**Locating a crystal with a set elastic constant C12 among crystals of space group P3m1 that contain lead**

Calculations with PET-OMat-S in UPET 0.3.1 are made for one candidate at a time to find which of 11 crystals of space group P3m1 that contain lead has an elastic constant C12 of 38.8 GPa to within 1.0 GPa.

The volume per atom of each candidate is known from earlier calculations and is listed below.

```
candidate	volume per atom (Å³)
SnPbSbN	24.40
Ge2PbC3	14.34
VSnPbC	21.36
ZnPbS2	27.06
NbSnPbC	21.71
TaSnPbC	21.59
Ge11Pb5	29.85
Si5Pb	23.35
MgPbS2	28.89
Si4Ge5Pb2C	22.83
CdSnPbS3	24.23
```

For crystals of space group P3m1 that contain lead, earlier results link a larger volume per atom to a mostly lower elastic constant C12. The next candidate is chosen on that basis.

1. ZnPbS2 is calculated first and gives 26.7 GPa.
2. The result is too low. Si5Pb, with a smaller volume per atom (23.35 Å³), follows and gives 39.1 GPa.

The value agrees with 38.8 GPa within tolerance, which identifies this crystal as the one being searched for.